Finding a crystal with a given estimated Vickers hardness among crystals that contain antimony

Using r2SCAN in the unnamed plane-wave code, we look for a crystal with an estimated Vickers hardness of 7.2 GPa, within 0.1 GPa, among 16 crystals that contain antimony. The candidates are calculated one by one.

The table below lists the mean nearest-neighbour distance for each candidate, taken from earlier calculations.

| candidate | mean nearest-neighbour distance (Å) |
|---|---|
| Al4SbAsP2 (Cm) | 2.4212 |
| AlGa2Sb3 (I-4m2) | 2.6605 |
| GaInSb2 (P-4m2) | 2.7180 |
| In6SbAsP4 (C222) | 2.5973 |
| Ga4SbAsP2 (Amm2) | 2.4205 |
| In4SbAsP2 (Cm) | 2.6043 |
| AlGa3Sb4 (P-4m2) | 2.6590 |
| GaIn3Sb2As2 (Fmm2) | 2.6063 |
| Al2SbAs (P3m1) | 2.5217 |
| In4SbAsP2 (Amm2) | 2.6143 |
| Ga4SbAsP2 (Cm) | 2.4077 |
| AlGa2In3Sb6 (C222) | 2.7180 |
| In6Sb3As2P (P3m1) | 2.6935 |
| InAlSb2 (P3m1) | 2.7283 |
| GaAlSb2 (P3m1) | 2.6613 |
| InAlSb2 (I-42d) | 2.7163 |

Earlier results for crystals that contain antimony show that those with a larger mean nearest-neighbour distance mostly have a lower estimated Vickers hardness. We use this to guide the choice. Starting with In4SbAsP2 (Cm), we get an estimated Vickers hardness of 4.3 GPa. Too low. Next is Ga4SbAsP2 (Cm), whose mean nearest-neighbour distance is smaller, at 2.4077 Å. Its result is 7.2 GPa. That is close enough to the target of 7.2 GPa, so the search ends with this crystal after two runs.